### Finding the isotropic strain that gives WC (P-6m2) a chosen volume per atom

For WC (P-6m2), which isotropic strain gives a volume per atom of 11.05 Å³, within 0.10 Å³? We answer this with calculations in the unnamed code, using PBE. A run may be requested at -3.88, -3.67, -0.89, -0.59, -0.52, 0, +1.75, +2.58 and +5.47 %, but not at any other setting.

Starting at 0 %, we obtain 10.53 Å³. The value so far is too low. Since a stretched lattice has more volume per atom, the next setting to try is +2.58 %, which gives 11.36 Å³. From the last two runs, a linear estimate places the target near +1.616 %. The run at +1.75 %, the nearest available, yields 11.09 Å³. Since this is close enough to 11.05 Å³, the search ends at this point.